The search described below seeks the biaxial strain in the (0001) plane at which PdTe2 (CdI2 type) has a Fermi velocity of 6.30 ×10⁵ m/s, within 0.02 ×10⁵ m/s, with every run done with PBEsol in FLEUR. Runs are available at 0, +1.2, +2.4 and +3.6 % and at no other settings, which means the setting in question can only be one of these.

The first run, at 0 %, gives 6.67 ×10⁵ m/s. With the first run placed at an extreme setting and its result too high, the remaining choices all lay on one side of it. The search therefore continued with +2.4 %, and the result there was 6.40 ×10⁵ m/s. A linear estimate from the last two results places the target near +3.3 %. The closest setting available is +3.6 %, where the value is 6.31 ×10⁵ m/s. The result is within the tolerance of the target, which concludes the search.

Each run mentioned above appears in the table that follows, listed in the sequence in which it was made.

```
strain (%)  mean Fermi velocity (×10⁵ m/s)
0                                     6.67
2.4                                   6.40
3.6                                   6.31
```